Task: among 9 crystals that contain zinc, find one with a maximum atomic spin moment of 3.82 μB (tolerance 0.08 μB). Method: PBE+U, in VASP, one candidate per run.

The table lists the volume per atom of each candidate as obtained in earlier calculations.

```
candidate,structure,volume per atom (Å³)
Ta2MnZn2O8,C2/c,12.0
Li2ZnFeF7,Ima2,12.7
Li2ZnCrF7,Ima2,12.6
Zn3FeBiO6,Cm,13.3
Zn2CoW2O8,C2/c,11.8
Eu3Zn10Rh,Pmmm,21.5
ZnNiSi2O6,C2/c,11.2
LiZnFeF6,P-31c,11.3
K3ZnFe2F9,P4/mmm,14.5
```

For crystals that contain zinc, earlier results indicate that volume per atom and maximum atomic spin moment mostly rise together: a larger volume per atom usually means a larger maximum atomic spin moment. The next candidate is picked on this basis.

First candidate: ZnNiSi2O6, with a maximum atomic spin moment of 1.81 μB.

Too low. Next candidate, larger in volume per atom: K3ZnFe2F9 (14.5 Å³), with 3.79 μB.

The result matches the target 3.82 μB, so this is the crystal looked for. The search stops after two runs.